Calculations with PBE0@PBE in GPAW are used to find the pressure at which the band gap of WO3 (P6/mmm) matches 2.890 eV, with a tolerance of 0.005 eV. The calculations were performed on crystal structures that had first been relaxed with PBEsol. Runs were possible at 0, 5, 10, 15 and 20 GPa only, and the discussion below is confined to these settings.

A first run is made at 0 GPa, yielding 2.852 eV.
With the initial run placed at the end of the range and its result lying below the target, every remaining candidate setting lies on a single side. Of these, 5 GPa is taken next, and it gives 2.880 eV.
The value moved towards the target but did not reach it. A calculation further along, at 10 GPa, gives 2.904 eV.
Although the target of 2.890 eV falls between the results obtained for 5 GPa and 10 GPa, which are neighbouring settings, neither result lies within the tolerance. Of the two, 5 GPa comes closest, giving 2.880 eV. A straight line drawn between the two results would meet the target at roughly 7.1 GPa.

All calculations discussed in this section are summarised below in chronological order.

| pressure (GPa) | band gap (eV) |
|---|---|
| 0 | 2.852 |
| 5 | 2.880 |
| 10 | 2.904 |